Selecting from crystals of space group C2/c by band gap

This search asks which of 12 crystals of space group C2/c reaches a band gap of 0.89 eV, within 0.20 eV. The band gap is computed for a single candidate at each step, with HSE06@PBE in GPAW. The geometries used here come from an earlier relaxation with PBE.

For every candidate, the mean atomic mass is already known and listed here.

| candidate | mean atomic mass (u) |
|---|---|
| Zr3HfO8 | 48.35 |
| MgZnGe2O6 | 33.09 |
| CsBiO2 | 93.47 |
| Cd2As3I | 96.08 |
| RbBiO2 | 81.61 |
| NaLiGe2 | 43.80 |
| Li2ZrO3 | 25.52 |
| Al2SiO5 | 20.26 |
| TaNbAg2O6 | 58.56 |
| KBiO2 | 70.02 |
| Si2Ge | 42.93 |
| Na4B2O5 | 17.60 |

For crystals of space group C2/c, earlier results suggest a simple guide: a higher mean atomic mass usually comes with a smaller band gap. Our first calculation is for NaLiGe2, and it gives a band gap of 0.55 eV. With the result below the target, the next choice is MgZnGe2O6, which has a lower mean atomic mass of 33.09 u. Its result is 4.15 eV. A straight line through the last two results puts the target at a mean atomic mass of about 42.79 u. Of the crystals left, Si2Ge comes nearest, at 42.93 u, and gives 0.95 eV. With this result within the tolerance, we have found our crystal after three runs in total.